At which share of Se replaced by Te does the lattice parameter b of ReWSe2S2 (Pm) come to 3.218 Å, within 0.001 Å? To answer this, PBE+D3(BJ) calculations are run in VASP 6.6.1 at several settings. The set of settings for which runs can be carried out is fixed to 0, 25, 50, 75 and 100 %.

At 100 %, the first calculation gives 3.310 Å. Because the first run was made at an extreme setting and came out too high, every remaining choice lies on one side of it. The workflow therefore moves to 75 %, and this run returns 3.296 Å. The last step helped without going far enough, so the search goes on to 50 %. There the result is 3.221 Å.

The change was in the right direction but too small. Moving further, to 0 %, gives 3.185 Å. The runs at 0 % and 50 % bracket the target. A run at 25 %, which lies between them, gives 3.218 Å. This result is within the tolerance, so the search ends here.